# Selection by density of states near the Fermi level among crystals that contain tantalum

This entry records a search among 13 crystals that contain tantalum for one with a density of states near the Fermi level of 1.137 states/eV per atom, to within 0.040 states/eV per atom. Candidates are calculated one after another using PBEsol in GPAW. Earlier calculations provide the mean nearest-neighbour distance for every candidate, as given in the following table.

```
candidate,mean nearest-neighbour distance (Å)
TaSO (Pmn2_1),2.1053
Ta2Nb (CdI2 type),2.9065
TaWMo3P5 (P3m1),2.4509
TiTa (P4/nmm),2.7994
LuYZrTa (Pmm2),3.0639
Hf2TaC3 (P-3m1),2.2640
TiTaCo3Ru3 (P-4m2),2.6093
KTaSe3 (cubic perovskite),2.7336
TaNbWC3 (P3m1),2.1935
Ta3Nb3Si2 (R32),2.6077
TiTaAl2C4 (C2/m),2.1460
TaIr3 (Cu3Au type),2.7456
ZrTiTaN3 (P3m1),2.1711
```

Earlier results for crystals that contain tantalum show that those with a larger mean nearest-neighbour distance mostly have a higher density of states near the Fermi level. This trend guides the choice of candidates here. For TaSO, the first candidate, the calculation gave 0.525 states/eV per atom. Too low. Following the rule of thumb, TaWMo3P5 was chosen next for its larger mean nearest-neighbour distance of 2.4509 Å, and it gave 0.400 states/eV per atom. For TaWMo3P5, the result moved in the wrong direction. This shows that the mean nearest-neighbour distance is not all that matters. The search continues with the remaining candidates. As the value is too low, the search moved to a larger mean nearest-neighbour distance, choosing Ta2Nb (2.9065 Å). The calculation gave 1.296 states/eV per atom. Drawing a straight line through the previous two results pointed to a mean nearest-neighbour distance of about 2.8257 Å. Among those left, TiTa (2.7994 Å) was closest. Its result was 1.796 states/eV per atom. The result for TiTa moved away from the target, contrary to the rule of thumb. The mean nearest-neighbour distance is evidently not the sole factor. The search continues. As the value is too high, the search moved to a smaller mean nearest-neighbour distance, choosing Ta3Nb3Si2 (2.6077 Å). The calculation gave 1.136 states/eV per atom. This identifies the crystal in question, and no further candidates were examined.